## Which of the phosphorus-doped crystals has the wanted gap between filled and empty levels?

The task: find, among 12 phosphorus-doped crystals, a crystal whose gap between filled and empty levels is 0.99 eV, within 0.10 eV. Each candidate gets its own HSE06 calculation in the unnamed plane-wave code. We already know the change in volume per atom of each candidate from previous calculations. The values are as follows.

```
candidate    crystal structure                     defect  change in volume (%)
TaNO                    P2_1/c  P-doped, cell of 48 atoms                  2.29
NbAlO4                    C2/m  P-doped, cell of 48 atoms                  2.50
Mg2Zn2HgSe5              I-4m2  P-doped, cell of 50 atoms                 −0.04
Ba2SnO4                 I4/mmm  P-doped, cell of 35 atoms                  5.13
Zn3N2                     Ia-3  P-doped, cell of 40 atoms                  3.46
Mg2AsN3                 Cmc2_1  P-doped, cell of 48 atoms                  2.71
CaTiO3                    Pnma  P-doped, cell of 40 atoms                  5.53
LaVO4                   P2_1/c  P-doped, cell of 24 atoms                  6.20
HgS                zinc blende  P-doped, cell of 32 atoms                 −0.29
LaGaS2O                   Pbcm  P-doped, cell of 40 atoms                  3.71
Ga4SnSb2Te               I-42m  P-doped, cell of 32 atoms                 −2.72
BiVO4                   I4_1/a  P-doped, cell of 24 atoms                  7.32
```

For phosphorus-doped crystals, earlier results link a larger change in volume per atom to a larger gap between filled and empty levels in most cases. We let this steer the search. We start with P-doped Zn3N2, whose gap between filled and empty levels comes out at 0.83 eV. Since the value lies below the target, we move to a larger change in volume per atom and take P-doped LaGaS2O, at 3.71 %. It yields 1.06 eV. The result lies within the tolerance of the target, which makes this the crystal we seek.